Among 13 films that contain sulfur, the aim is an ionisation energy of 5.03 eV (tolerance 0.08 eV). Candidates are calculated one by one using PBEsol in Quantum ESPRESSO.

The table lists the mean nearest-neighbour distance for every candidate, taken from previous calculations.

```
candidate         crystal structure                    film  mean nearest-neighbour distance (Å)
Ti5S2O8(001)                      –  12 Å, S at the surface                                 1.98
CdPbS2(10-10)                  R-3m                   3.5 Å                                 2.51
Cd5Se4S(100)                   Immm                   7.9 Å                                 2.62
Zn5TeS4(100)                  I-4m2                   3.9 Å                                 2.27
CdS2(001)                      Pa-3                   6.3 Å                                 2.26
Ti3SO5(001)                       –  14 Å, S at the surface                                 1.87
CdS(10-10)                 wurtzite                  14.3 Å                                 2.48
Bi2SO2(101)                  I4/mmm                  10.9 Å                                 2.33
K3S2Cl3O7(010)                    –   8 Å, S at the surface                                 1.80
CsSO2F(010)                    Pnma                   6.3 Å                                 1.86
CdZnS2(11-20)                   R3m                   7.9 Å                                 2.33
ZrSO(001)                     P2_13                   8.5 Å                                 2.16
Zn3BeSeS3(11-20)                R3m                   5.6 Å                                 2.20
```

Guided by earlier results for films that contain sulfur, in which the ionisation energy is mostly lower where the mean nearest-neighbour distance is larger, the search proceeds accordingly.

Starting with CdS2(001), we obtain an ionisation energy of 5.12 eV. Too high: the next candidate needs a larger mean nearest-neighbour distance. Zn5TeS4(100), at 2.27 Å, yields 4.99 eV. The search concludes with this crystal, which matches the target.